Finding the biaxial strain in its plane at which MoSeS (single layer) reaches a target band gap

This workflow looks for the biaxial strain in its plane that brings the band gap of MoSeS (single layer) to 0.6 eV, allowing a deviation of 0.1 eV, and answers the question with LDA calculations in SIESTA 5.4.2. No runs can be made between the listed settings, which are 0, +1.5, +3 and +6 %.

Starting at +3 %, the workflow obtains 1.1 eV.
The value lies above the target. Since one run alone does not reveal the direction, a second run is made at +1.5 %, which gives 1.4 eV.
From the last two points, a linear estimate places the target at roughly +5.5 %. The run at +6 %, the closest setting on offer, returns 0.6 eV.
The value is close enough to the target, and the workflow ends the search at this point.